Aim: find among 10 crystals that contain indium one whose mean nearest-neighbour distance is 2.6865 Å, within 0.0400 Å. Candidates are run one by one with PBE in VASP. Known values of mean atomic mass for all candidates:

| candidate | mean atomic mass (u) |
|---|---|
| Cs2InCuI6 (Fm-3m) | 121 |
| In2Au3Sb (C2/m) | 157 |
| Al3Ga2InSb6 (P1) | 89 |
| Y3Sc2InN6 (P3m1) | 46 |
| GaInBAs3 (P3m1) | 70 |
| AlIn2Cu3O6 (C2/m) | 45 |
| YAlGa3In3N8 (Pm) | 49 |
| Al2InBP4 (P3m1) | 38 |
| Na2In2S3 (C2/m) | 53 |
| AlIn4As2P3 (Cm) | 73 |

As a guide: in earlier results for crystals that contain indium, a higher mean atomic mass usually came with a larger mean nearest-neighbour distance.

The first candidate is Y3Sc2InN6, and its mean nearest-neighbour distance comes out as 2.3622 Å. Too low. Moving to a higher mean atomic mass, we try AlIn4As2P3 (73 u), which gives 2.5302 Å. Linear estimate from the last two results: a mean atomic mass of about 98 u. The closest remaining candidate is Al3Ga2InSb6, at 89 u, which gives 2.7037 Å. This is within tolerance, so the answer is Al3Ga2InSb6, with 2.7037 Å against a target of 2.6865 Å. In all, three runs were needed.